Which of the crystals of three elements has the wanted longitudinal speed of sound

The aim is to find, among 14 crystals of three elements, a crystal whose longitudinal speed of sound is 4.00 km/s, to within 0.20 km/s. Candidates are calculated one after the other using MACE-MPA-0+D3(BJ) in MACE.

Below is the mean atomic mass of each candidate, known beforehand.

| candidate | structure | mean atomic mass (u) |
|---|---|---|
| ZrGeO4 | P-42_1m | 38 |
| HfSi5N8 | R-3m | 31 |
| Al5In3O12 | P1 | 34 |
| MgZn4O5 | R3m | 37 |
| Ta2Te2S9 | Fdd2 | 70 |
| Al4Sb3As | P-43m | 69 |
| BaCaO4 | P2_1/c | 40 |
| BeHg4Te5 | Imm2 | 145 |
| Zr5SiN8 | R-3m | 43 |
| LaGaO3 | cubic perovskite | 51 |
| Lu3NbO7 | Pnma | 66 |
| Mg2Zn5O7 | R3m | 35 |
| Al4GaAs5 | Imm2 | 55 |
| GdGa3O6 | Cm | 46 |

The choice here is guided by earlier results for crystals of three elements, where a higher mean atomic mass has mostly come with a lower longitudinal speed of sound.

The first candidate is ZrGeO4, and its longitudinal speed of sound comes out as 7.48 km/s.

That is above the target. Next comes Ta2Te2S9, with a higher mean atomic mass of 70 u, and it gives 2.84 km/s.

A linear estimate from the last two results points to a mean atomic mass of about 62 u. Lu3NbO7, at 66 u, is the nearest of those left, and its result is 5.34 km/s.

Too high. Moving to a higher mean atomic mass, the next choice is Al4Sb3As (69 u), which yields 4.89 km/s.

Here the search comes to an end. Going by the rule that guided it and the results in hand, the crystal being sought would have a mean atomic mass between 69 u and 70 u. None of the candidates still untried falls there. For reference, the closest result was 4.89 km/s, obtained for Al4Sb3As.